Task: find the pressure that gave HfTe2 (CdI2 type) a Fermi velocity of 5.8 ×10⁵ m/s, to within 0.1 ×10⁵ m/s. The calculations were done with LDA (VWN) in FLEUR. All crystal structures had been relaxed beforehand with PBE+D3(BJ). The available settings were 0, 2, 4, 6 and 8 GPa, and no calculations were made between or beyond them.

We began at 0 GPa and obtained 5.2 ×10⁵ m/s.

With the first run at the end of the available range and its result too low, every remaining candidate lay on one side. We took 2 GPa next and obtained 5.8 ×10⁵ m/s. With the result inside the tolerance around the target of 5.8 ×10⁵ m/s, the search finished after two runs.